### Selection by density of states near the Fermi level within a set of crystals that contain barium

Which of the 9 crystals that contain barium has a density of states near the Fermi level of 0.22 states/eV per atom, within 0.01 states/eV per atom? To answer this, candidates were calculated one after another with PBEsol in SIESTA. Earlier calculations provide the mean nearest-neighbour distance of each candidate. These are collected in the following table.

| candidate | structure | mean nearest-neighbour distance (Å) |
|---|---|---|
| Ba2VInO6 | P4/mmm | 2.1311 |
| BaBiO3 | R-3 | 2.2841 |
| BaPd2As2 | I4/mmm | 2.7402 |
| BaSrTa2O6 | Amm2 | 2.1619 |
| BaSi | Cmcm | 2.9249 |
| BaNi2P2 | I4/mmm | 2.4503 |
| BaFeO3 | cubic perovskite | 2.1122 |
| BaMgSi3 | I-4m2 | 2.7870 |
| BaSi2 | CdI2 type | 2.7114 |

Earlier data for crystals that contain barium suggest that the mean nearest-neighbour distance and the density of states near the Fermi level vary together: where the mean nearest-neighbour distance is larger, the density of states near the Fermi level is mostly higher as well. The choice of candidates followed this pattern.

BaSi2 was calculated first, with a density of states near the Fermi level of 0.36 states/eV per atom.

With the result above the target, the search moved to BaNi2P2, whose mean nearest-neighbour distance is smaller at 2.4503 Å, and obtained 0.73 states/eV per atom.

The calculation for BaNi2P2 moved the result in the wrong direction, showing that other factors besides the mean nearest-neighbour distance play a part. The search went on. Since the value was too high, BaFeO3 was calculated next, its mean nearest-neighbour distance of 2.1122 Å being smaller. The result was 0.22 states/eV per atom.

As the value lies within the tolerance, this is the crystal sought, found after three runs.